## HfNbSi2C4 (P3m1): adjusting the strain along [0001] under uniaxial stress to reach a given transverse strain

We want to know the strain along [0001] under uniaxial stress for which the transverse strain of HfNbSi2C4 (P3m1) comes to 0.364 % within 0.040 %. Calculations with optB88-vdW, carried out in SIESTA, will tell us. Only -1.5, -0.75, +0.75 and +1.5 % are available as settings for the runs, and any answer must be chosen from among them.

The first calculation, at +1.5 %, yields −0.373 %. Our current result is too low, and we know that a crystal that is stretched in one direction usually shrinks across it. This tells us which side of the range to search, and the next run, with −0.75 %, gives 0.228 %. The linear estimate based on the last two runs is about −1.26 %. Since −1.5 % is the nearest setting we have, we run there and find 0.448 %. Since −1.5 % and −0.75 % are neighbouring settings and neither of their results comes within the tolerance of the target, there is nothing left to try, even though the target of 0.364 % lies between them. We therefore record −1.5 %, with 0.448 %, as the closest setting, and note that linear interpolation puts the target at about −1.21 %.